# Finding the pressure that gives In (I4/mmm) the right Fermi velocity

To settle which pressure yields a Fermi velocity of 14.0 ×10⁵ m/s for In (I4/mmm), within 0.1 ×10⁵ m/s, a series of RPBE calculations was run in GPAW 26.7.0. Runs are available at 0, 1, 2, 3 and 4 GPa and at no other settings.

The first run, at 2 GPa, gives 14.6 ×10⁵ m/s.

This result is above the target, and one run alone cannot show which way the setting should move, so the next run is made at 0 GPa, giving 14.0 ×10⁵ m/s.

That falls inside the tolerance, which brings the search to a close.